Target: a minimum direct gap of 1.216 eV, within 0.050 eV. Candidates: 12 crystals that contain selenium. Each is calculated in turn with LDA (VWN) in FLEUR MaX-R8.1. Geometries were not relaxed here. They were taken from a relaxation with PBEsol. For every candidate, the mean atomic mass is already known. It is listed below.

\begin{tabular}{lrr}
\hline
candidate & structure & mean atomic mass (u) \\
\hline
SrLi4Se2I2 & P4/mmm & 58.6 \\
MgPb2SeS2 & P-3m1 & 97.0 \\
CdSe2 & Pa-3 & 90.1 \\
Mg2Cd2Te3Se & Fmm2 & 91.9 \\
Zn2TeSe & R3m & 84.3 \\
Ga4SeS3 & Pm & 56.8 \\
MgZn2SeS2 & P3m1 & 49.7 \\
Zn2SeS & R3m & 60.4 \\
CdPbSeS & R3m & 107.7 \\
Mg3PbSe2S2 & Cmmm & 62.8 \\
LaCuSeO & P4/nmm & 74.4 \\
KNaSe & P4/nmm & 47.0 \\
\hline
\end{tabular}

For crystals that contain selenium, earlier results indicate that the minimum direct gap is mostly smaller where the mean atomic mass is higher. The search uses this to decide which candidate to try.

Run 1 is CdPbSeS. Its minimum direct gap comes out as 0.794 eV. Too low, so the search moves to a lower mean atomic mass. Mg2Cd2Te3Se has 91.9 u and gives 1.219 eV. That matches 1.216 eV. Search done after two runs.